For Hg3Te2Se (I-4m2), we want a density of 8.6 g/cm³ (within 0.1 g/cm³) and ask which pressure gives it. Calculations with r2SCAN in VASP were used to find out. Only the settings 0, 2, 4 and 6 GPa were possible for the runs.

The run at 0 GPa comes out at 7.7 g/cm³. So far the value is too low. We know that pressure raises the density, so the next step was 2 GPa, which gave 8.0 g/cm³.

Drawing a straight line through the last two results puts the target near 6.0 GPa, so we ran the closest available setting, 6 GPa, and got 8.6 g/cm³. This meets the target of 8.6 g/cm³ within the tolerance, which ends the search.

The table that follows gives each of these runs in the order they were performed.

```
pressure (GPa)  density (g/cm³)
0                           7.7
2                           8.0
6                           8.6
```